Worked exercise: from a list of 12 crystals that contain nitrogen, identify one with a density of 13.02 g/cm³, give or take 0.40 g/cm³. The calculations use PET-OMat-S in UPET 0.3.1 and are done one by one. The table lists the candidates together with their mean atomic masses, which are already known.

```
candidate         mean atomic mass (u)
ZrHf3N4 (Cmmm)                      85
Ga4As3N (P-43m)                     65
Ge2N2O (Cmc2_1)                     38
Hf2CN (C2/m)                        96
ScAl2GaN4 (R3m)                     28
ZrGeN2 (P4/mmm)                     48
HfNb5CN5 (P4mm)                     60
YScIn2N4 (I-4m2)                    52
GaW3N (Pm-3m)                      127
Fe2NCl (P3m1)                       40
Ta3W3N4 (P4mm)                     115
In2B4P3N3 (Cm)                      34
```

We are guided by earlier results for crystals that contain nitrogen: within this group, a higher mean atomic mass mostly goes with a higher density. Take In2B4P3N3 first. Its calculated density is 4.70 g/cm³. To bring the value up, we move to Hf2CN, whose mean atomic mass of 96 u is higher. Its result is 13.12 g/cm³. This is the crystal that meets the target of 13.02 g/cm³, and we stop after two runs.